Calculations with PET-OMat-S+D3(BJ) in UPET determine the biaxial strain in the (010) plane that brings the mean nearest-neighbour distance of AlH3 (Pnnm) to 1.685 Å within 0.001 Å. Of all settings, only -4.5, -3, -1.5 and 0 % can be used for runs.

Run 1 at 0 %: 1.704 Å. The result is too high, and stretching a crystal usually moves its atoms apart. The search therefore continues with −3 %, giving 1.685 Å. That matches 1.685 Å within tolerance, and the search stops here, after two runs.